Crystals of space group P6_3/mmc: screening by density

Target density: 2.141 g/cm³, within 0.200 g/cm³. Candidates: 14 crystals of space group P6_3/mmc. Calculated one by one, PBE, the unnamed code.

Each candidate's mean atomic mass is already available. Here it is.

```
candidate  mean atomic mass (u)
Ti2SnS                       62
Rb                           85
K3Rh                         55
Si3Ge2                       46
LiNbSe2                      64
CaSe                         60
PN                           22
In3Cu                       102
NbC3                         32
Mg3TiN3                      23
Ga2Se                        73
CoTeH                        63
Al3C                         23
Fe4Pt                        84
```

We pick using a trend seen before in crystals of space group P6_3/mmc. Those with a higher mean atomic mass mostly have a higher density. The trend is not assumed beyond crystals of space group P6_3/mmc.

1. First candidate: Ti2SnS. Density: 5.711 g/cm³.
2. Over target, so lower mean atomic mass next. Candidate Mg3TiN3, mean atomic mass 23 u. Result: 2.796 g/cm³.
3. Too high. Next comes PN, whose mean atomic mass is lower at 22 u. Its result is 2.215 g/cm³.

The crystal we looked for is found. The search ends.